MgAg (CsCl type): determination of the pressure required for a specified density

We require the pressure that brings the density of MgAg (CsCl type) to 7.2 g/cm³ (tolerance 0.1 g/cm³). Runs were made with VASP at the PBEsol level. The settings that can be calculated are 0, 5, 10 and 15 GPa. Values in between cannot be run.

At 0 GPa the result is 6.2 g/cm³. With the current result too low, the search moves to 10 GPa, because pressure raises the density. The new value is 6.9 g/cm³. The last two runs, joined by a straight line, point to about 14.3 GPa. The run at 15 GPa, the nearest available, gives 7.2 g/cm³. The result is within tolerance of the target of 7.2 g/cm³, and the search closes here.